The density of Ag (hcp) depends on the strain along [1-100] under uniaxial stress. Runs with PBEsol in VASP are used to find where it comes to 10.634 g/cm³, within 0.005 g/cm³. Runs can only be done at 0, +1, +2 and +3 %. Nothing in between is available.

The first run, at 0 %, gives 10.728 g/cm³. The value so far is too high. Since stretching a crystal usually lowers its density, the next run moves to +1 %, which gives 10.697 g/cm³. The linear estimate from the last two runs puts the target near +3.0 %. We run at +3 %, the closest setting, and obtain 10.637 g/cm³. The target of 10.634 g/cm³ is met within the tolerance, and the search finishes after three runs.